This search uses PBE+D3(BJ) in CP2K to find the biaxial strain in the (001) plane at which ZnHgI4 (P-4m2) reaches a density of 5.632 g/cm³ within 0.010 g/cm³. Runs were not possible at arbitrary settings. We could use -2.4, -1.2, 0, +1.2 and +2.4 % and no others.

We begin at 0 % and obtain 5.578 g/cm³. The result so far is too low. Since stretching a crystal usually lowers its density, the next setting should lie on the side that corrects this, so we ran -1.2 %, which gave 5.639 g/cm³. The value is within the tolerance, which completes the search after two runs.